For BP (wurtzite), which share of P replaced by As gives a lattice parameter a of 3.2651 Å within 0.0090 Å? Calculations with PBEsol in the unnamed code decide. Given: calculations can be carried out at 0, 25, 50, 75 and 100 % and at no intermediate or further setting.

First result, at 100 %, is 3.3542 Å. Since the first run already sat at an end of the range and came out too high, every remaining candidate lies on one side of it. Next: 75 %. Result: 3.3105 Å. Estimate (straight line, last two runs): 49 %. Available setting closest to it: 50 %, with 3.2666 Å. The target is 3.2651 Å, and this result is within the tolerance. Total: three runs.

All runs described above are listed below in the order in which they were made.

| share replaced (%) | a (Å) |
|---|---|
| 100 | 3.3542 |
| 75 | 3.3105 |
| 50 | 3.2666 |